Finding the biaxial strain in the (001) plane that gives TaAlPb2O6 (P4/mmm) the wanted density

The task here is to find the biaxial strain in the (001) plane at which TaAlPb2O6 (P4/mmm) has a density of 10.128 g/cm³, allowing 0.010 g/cm³ either way. The calculations use PET-OMAD-S+D3(BJ) in UPET 0.3.1. The settings at which I am able to carry out runs are -1, -0.5, 0, +0.5 and +1 %.

A run at 0 % comes first, and it yields 9.995 g/cm³.
My result is too low at this point. Since stretching a crystal usually lowers its density, the next setting should be -1 %. It gives 10.124 g/cm³.
That is close enough to the target of 10.128 g/cm³, and I stop after two runs.